The question is which of 16 crystals that contain barium has an effective hole mass of 0.65 mₑ, within 0.09 mₑ. I calculate the effective hole mass with r2SCAN in VASP 6.6.1, one candidate at a time. From earlier calculations, the candidates have the following values of minimum direct gap.

| candidate | structure | minimum direct gap (eV) |
|---|---|---|
| BaSrHgP2 | Cmc2_1 | 0.7 |
| BaGe2O5 | P-1 | 3.0 |
| Ba2SrTeO6 | R-3 | 4.4 |
| BaTiFe2O6 | R3 | 1.5 |
| BaHfGa2O6 | P4/mmm | 3.0 |
| Ba3Ta2SnO9 | P6_3/mmc | 2.6 |
| BaTi3Pb2O9 | Cmmm | 2.2 |
| Ba2AuP | Heusler | 1.1 |
| BaAsH | R3m | 1.5 |
| BaSrCd4As4 | P-3m1 | 0.7 |
| Ba2ZnB2O6 | R-3m | 4.5 |
| BaTiAg2S4 | I222 | 0.6 |
| Ba2TaAsO6 | Fm-3m | 2.6 |
| BaSrCl2F2 | Imma | 6.2 |
| BaSrZrTiO6 | Pmmm | 2.8 |
| Ba4Y2ScSbSe10 | Cm | 1.5 |

For crystals that contain barium, earlier results show the minimum direct gap and the effective hole mass mostly rising together. I use this to pick the next candidate.

For BaHfGa2O6, the first candidate, the effective hole mass comes out at 1.21 mₑ. Too high, so I move to a smaller minimum direct gap. BaTi3Pb2O9 has 2.2 eV and comes out at 0.65 mₑ. This meets the target 0.65 mₑ within the tolerance, and the search ends with this crystal.